### Dependence of the mean nearest-neighbour distance of Ge3Sn (P-6m2) on the biaxial strain in the (0001) plane

The question here is which biaxial strain in the (0001) plane gives Ge3Sn (P-6m2) a mean nearest-neighbour distance of 2.503 Å, within 0.001 Å. It is answered by a series of r2SCAN calculations in VASP. Calculations are available only at the settings -2, -1, 0, +1 and +2 %.

A first calculation at 0 % gives a value of 2.497 Å. It is established that stretching a crystal usually moves its atoms apart. Since the value so far is too low, the search moved to +1 %, where the calculation gave 2.504 Å. The result falls within the tolerance, which ends the search after two runs. Exactly 2.503 Å would correspond, by interpolation between the runs, to about +0.86 %.